The biaxial strain in the (0001) plane at which the volume per atom of Mg2SiGeO6 (R3) reaches 9.391 Å³, within 0.010 Å³, was sought by calculations at the PBEsol level with Quantum ESPRESSO. No runs can be carried out except at -0.5, 0, +0.5 and +1 %.

The starting point was 0 %, for which 9.319 Å³ was found. A value that is too low has been obtained up to this point. Since stretching a crystal usually gives it more volume, the setting +1 % is selected next, and the result is 9.460 Å³. Drawing a straight line through the last two points yields about +0.51 % for the target. The next run was therefore performed at +0.5 %, giving 9.390 Å³. The target of 9.391 Å³ is thus met within the tolerance, and the search is ended after three runs.